Our question is at what pressure the band gap of N2O (Pnma) reaches 7.04 eV, allowing a tolerance of 0.02 eV. To answer it, we run calculations with TASK in VASP 6.6.1. For these calculations we started from crystal structures that had been relaxed with HSE06+D3. Only 0, 1, 2 and 4 GPa are available as settings for the runs, and any answer must be chosen from among them.

Our first calculation, at 0 GPa, yields 7.26 eV. Since the first run sat at the edge of the available settings and its value was too high, all remaining candidates lie on one side. Of these, 1 GPa comes next, and it gives 7.13 eV. Using a straight line through the last two points, we estimate that the target lies at about 1.7 GPa. The run at 2 GPa, the nearest available setting, yields 7.03 eV. The result lies within the tolerance, which means the search is finished. Reaching 7.04 eV took three runs.